To find the biaxial strain in the (11-20) plane that brings the in-plane stress of CuAuSnBi (P3m1) to 1.3 GPa (within 0.1 GPa), a series of SevenNet-l3i5 calculations was run in SevenNet 0.13.0. Only the following settings can be checked: -2, -1, +1 and +2 %.

The first run, at +1 %, gives 0.7 GPa. So far the value is too low, and more stretching needs more tensile stress. On that basis +2 % is next. Outcome: 1.3 GPa. That is within tolerance of the target, so the search stops here.